Finding the biaxial strain in the (111) plane that gives ScAl3 (Cu3Au type) the wanted density

The question for this entry: at which biaxial strain in the (111) plane does the density of ScAl3 (Cu3Au type) reach 3.06 g/cm³, within 0.01 g/cm³? We answer it with r2SCAN calculations in the unnamed plane-wave code. Only 0, +0.8, +1.6 and +2.4 % are available as settings for a run.

A first calculation at +1.6 % yields 2.99 g/cm³. The value so far is too low. Since stretching a crystal usually lowers its density, the next setting to try is +0.8 %, which gives 3.03 g/cm³.

Fitting a straight line to the last two runs gives an estimate of about +0.20 %. We take 0 %, as close as we can get, and obtain 3.06 g/cm³. That is close enough to 3.06 g/cm³ to count, so the search ends after three runs.